# Choosing the biaxial strain in the (0001) plane for a target mean nearest-neighbour distance in Ta2C (CdI2 type)

Our goal here: a mean nearest-neighbour distance of 2.202 Å for Ta2C (CdI2 type), within 0.002 Å, by choosing the right biaxial strain in the (0001) plane. All runs are done with PBEsol in VASP 6.6.1. The settings we are able to run are -2.4, -1.2, 0, +1.2 and +2.4 %, and no others.

We start at 0 % and get 2.179 Å. It helps to remember that stretching a crystal usually moves its atoms apart. Our value is too low, so +1.2 % is the next setting on the right side, and it gives 2.191 Å. Drawing a straight line through the last two results, the target lies near +2.3 %. The nearest available setting, +2.4 %, gives 2.202 Å. That falls within the tolerance, so the search is finished.